### Finding the biaxial strain in the (0001) plane that gives AlGaPN (P3m1) the mean nearest-neighbour distance we want

We want to find the biaxial strain in the (0001) plane at which AlGaPN (P3m1) has a mean nearest-neighbour distance of 2.037 Å, give or take 0.001 Å. To get there, we run SevenNet-l3i5 in SevenNet 0.13.0. We can only run it at -0.8, 0, +0.8 and +1.6 %, so those are the settings to pick from.

The first run, at 0 %, gives 2.044 Å.

So far the result is too high. The physics helps here: stretching a crystal usually moves its atoms apart. Following that, we pick -0.8 %, which comes out at 2.038 Å.

This result meets the target within the tolerance, and with two runs made, we're finished.